Among 13 crystals that contain silver, which one has a bulk modulus of 62.15 GPa to within 4.00 GPa? We calculate the bulk modulus with PET-MAD-S 1.6 in UPET, taking one candidate at a time.

As a starting point, earlier calculations supply the formation energy of each candidate, summarised below.

<table>
<tr><th>candidate</th><th>structure</th><th>formation energy (eV/atom)</th></tr>
<tr><td>Ag2Pt3</td><td>C2/m</td><td>0.0474</td></tr>
<tr><td>YAg</td><td>Cmcm</td><td>−0.3185</td></tr>
<tr><td>AgMo</td><td>Cmmm</td><td>0.5635</td></tr>
<tr><td>YZnAgP2</td><td>P3m1</td><td>−0.8205</td></tr>
<tr><td>Ag2AuPd</td><td>Pmm2</td><td>−0.0703</td></tr>
<tr><td>ScAg</td><td>CsCl type</td><td>−0.2712</td></tr>
<tr><td>CdAg2Sn</td><td>P2_1/m</td><td>0.0296</td></tr>
<tr><td>LiAg</td><td>CsCl type</td><td>−0.1664</td></tr>
<tr><td>Cu2AgPt</td><td>Pmm2</td><td>−0.0079</td></tr>
<tr><td>InCuAgAu</td><td>P4/mmm</td><td>−0.0338</td></tr>
<tr><td>Ag3Bi2AsSe6</td><td>P-3m1</td><td>−0.2308</td></tr>
<tr><td>Ba2Ag2SeC</td><td>P-6m2</td><td>−0.1778</td></tr>
<tr><td>K4AgAuSb2</td><td>C2/m</td><td>−0.5717</td></tr>
</table>

To guide the choice, we rely on earlier results for crystals that contain silver: in these, a higher formation energy is mostly found together with a higher bulk modulus.

The search opens with InCuAgAu, which gives 96.14 GPa. We are above the target, so a crystal with a lower formation energy comes next. For ScAg, with −0.2712 eV/atom, the value is 77.76 GPa. A linear estimate based on the last two points places the target at a formation energy of roughly −0.4728 eV/atom. We therefore calculate K4AgAuSb2, whose formation energy of −0.5717 eV/atom is closest, and obtain 16.75 GPa. If the value changed linearly with the formation energy, the target would lie at about −0.3481 eV/atom. Of the candidates still open, YAg (−0.3185 eV/atom) is the closest, and it gives 62.67 GPa. Since the result falls within the tolerance, the search ends with this crystal.